Target density of states near the Fermi level of TaMo (R-3m): scan over biaxial strain in the (0001) plane

We searched for the biaxial strain in the (0001) plane that brought the density of states near the Fermi level of TaMo (R-3m) to 0.824 states/eV per atom, within 0.004 states/eV per atom, using PBEsol calculations in FLEUR MaX-R8.1. Before these calculations, the structures were relaxed with r2SCAN. Runs were limited to 0, +1.5, +3 and +4.5 %, and the answer was sought among these settings only.

The search began with a run at 0 % and a result of 0.773 states/eV per atom. The first result, obtained at the end of the available range, was too low. Only one direction was left to search, and +3 % was tried next. It gave 0.824 states/eV per atom. That result was close enough to 0.824 states/eV per atom, so the search stopped after two runs.